**Minimum direct gap of crystals that contain aluminium: search for a target value**

Among 12 crystals that contain aluminium, one with a minimum direct gap of 1.41 eV, within 0.20 eV, was sought. Each candidate was calculated in turn with WC in GPAW. The table below lists the mean nearest-neighbour distance of each candidate, taken from earlier calculations.

```
candidate         mean nearest-neighbour distance (Å)
AlBO3 (R-3c)                                   1.4918
Al3P2N (I-4m2)                                 2.1657
GaAlSb2 (R3m)                                  2.6517
ScAlO3 (R3c)                                   1.9162
AlAgS2 (I-42d)                                 2.3266
AlGaO3 (R32)                                   1.9145
Al5InN6 (P2/m)                                 2.0416
AlGaS3 (R32)                                   2.3880
ScAlGa2N4 (P3m1)                               1.9587
AlB3P4 (P-4m2)                                 2.0314
AlGa2P3 (I-4m2)                                2.3699
YAl2N3 (P-3m1)                                 2.1403
```

For crystals that contain aluminium, a larger mean nearest-neighbour distance had mostly gone with a smaller minimum direct gap in earlier results, and this was used to decide which candidate to try.

For Al3P2N, the first candidate, the minimum direct gap came out as 0.82 eV.

Being too low, the result pointed to a smaller mean nearest-neighbour distance. Al5InN6 (2.0416 Å) was calculated next and gave 3.53 eV.

By a straight line through the last two points, the target lay at a mean nearest-neighbour distance of about 2.1387 Å. Among the remaining candidates YAl2N3 was nearest (2.1403 Å) and gave 1.41 eV.

That result was within the tolerance, and the search among the crystals ended with this one.